Among 12 films that contain oxygen, the search is for a crystal with an electron affinity of 5.820 eV, within 0.090 eV, and the candidates are taken one by one and calculated with PBE using GPAW. Structural relaxation had been performed earlier with r2SCAN, and the resulting crystal structures were used as they were.

For each of the candidates, the band gap is known from previous calculations, as summarised in the table that follows.

```
candidate        crystal structure    film  band gap (eV)
ZrHfO4(100)                   Cmmm  13.7 Å          3.712
YVO4(001)                   I4_1/a  11.1 Å          2.616
Cd2Sn3O8(100)                 C2/m  10.6 Å          1.630
CdO(110)               zinc blende   7.2 Å          0.632
SiGeO4(001)                     C2  19.0 Å          3.171
Zn2SnO4(010)                  Pbam  14.6 Å          1.342
TaNO(001)                   P2_1/c  10.3 Å          1.806
PbSbAsO6(11-20)               P312  10.4 Å          2.574
Au2O3(010)                    Fdd2  12.8 Å          0.279
HfSnO4(100)                   C2/m  10.5 Å          1.742
NaNO2(110)                    Imm2   6.1 Å          2.753
HfO2(100)                 P4_2/nmc   8.9 Å          3.207
```

Previous results for films that contain oxygen suggest an opposing trend: where the band gap is larger, the electron affinity is mostly smaller, and the search draws on this.

The first candidate is YVO4(001), and its electron affinity is calculated to be 4.598 eV. The result is too low, so a candidate with a smaller band gap is needed, and Cd2Sn3O8(100), at 1.630 eV, gives 4.632 eV. With the value too low, the next choice is Au2O3(010), which has a smaller band gap of 0.279 eV and gives 5.764 eV. This is accordingly the crystal that the search set out to find.